Elastic constant C12 screening across crystals that contain mercury

The task is to find which of 9 crystals that contain mercury has an elastic constant C12 of 57.9 GPa, within 2.0 GPa. Single-candidate runs with PBE in CP2K are used. For each candidate, the volume per atom from earlier calculations is as follows.

| candidate | structure | volume per atom (Å³) |
|---|---|---|
| Hg2SeS | P3m1 | 29.13 |
| HfCu2HgS4 | I-42m | 21.71 |
| Hg4TeSeS2 | P3m1 | 30.63 |
| HgPd3 | Cu3Au type | 16.72 |
| CdHg2Se3 | P3m1 | 30.72 |
| ZrHg3 | Cu3Au type | 22.10 |
| HgPbTeSe | R3m | 39.80 |
| Ti3Hg | Cu3Au type | 17.76 |
| ZnHgS2 | P3m1 | 23.51 |

In earlier results for crystals that contain mercury, volume per atom and elastic constant C12 mostly move in opposite directions, with a larger volume per atom corresponding to a lower elastic constant C12. Candidates are chosen accordingly.

1. The search begins with Ti3Hg, for which the calculated elastic constant C12 is 92.2 GPa.
2. This is too high, so a crystal with a larger volume per atom is next: ZnHgS2, with a volume per atom of 23.51 Å³. It gives 42.9 GPa.
3. By a linear estimate, the target corresponds to a volume per atom of roughly 21.76 Å³. Of those left, HfCu2HgS4, at 21.71 Å³, is the closest and yields 59.0 GPa.

This meets the target within the tolerance, and the search among the crystals ends here.